This part looks for the biaxial strain in the (11-20) plane that gives ThRu3Si2 (P6/mmm) a density of states near the Fermi level of 0.71 states/eV per atom, within 0.01 states/eV per atom. All runs use AM05 in VASP. For the structures, we relied on a prior relaxation with r2SCAN. The workflow supports runs at 0, +1, +2 and +3 % and at no other settings.

We start at +1 %, which gives 0.66 states/eV per atom. We are below the target but do not yet know which way to go, so we also run at 0 %. That gives 0.62 states/eV per atom.

From a straight line through the two latest points, the target should lie near +2.2 %. At +2 %, the nearest available setting, we get 0.71 states/eV per atom. That is inside the tolerance for a target of 0.71 states/eV per atom, so we stop after three runs.

The table below lists every run from this section in the order it was carried out.

```
strain (%)  DOS within 0.2 eV of the Fermi level (states/eV per atom)
1                                                                0.66
0                                                                0.62
2                                                                0.71
```